# Screening crystals that contain aluminium for a target minimum direct gap

Using r2SCAN in VASP 6.6.1, we calculate the minimum direct gap of 12 crystals that contain aluminium in sequence until one reaches 1.288 eV within 0.100 eV. The table lists the volume per atom for every candidate, taken from previous calculations.

```
candidate	structure	volume per atom (Å³)
TaAlO4	I4_1md	10.3
ScAl2B5As8	Cm	17.2
La2TaAlO7	Cmmm	14.3
Al2InBN4	Cm	10.5
ScAlIn2N4	R-3m	11.3
LiTi2AlO6	Pmm2	12.8
Al3InP4	Amm2	21.7
AlCuSeS	Cc	19.9
Al7GaAs8	P-4m2	22.9
AlInAs2	P-4m2	25.5
BaNb2Al2Pb3O12	I4mm	12.4
AlIn4Sb5	Cm	34.0
```

Among crystals that contain aluminium, previous calculations indicate that those with a larger volume per atom tend to have a smaller minimum direct gap. The search uses this trend.

1. The search begins with ScAl2B5As8. Its calculated minimum direct gap is 0.401 eV.
2. Since the value lies below the target, we choose TaAlO4, a crystal with a smaller volume per atom (10.3 Å³). It returns 3.151 eV.
3. Drawing a straight line through the last two results suggests a volume per atom near 15.0 Å³. The nearest remaining candidate is La2TaAlO7 (14.3 Å³), giving 1.268 eV.

This is the crystal sought, and the search ends after three runs.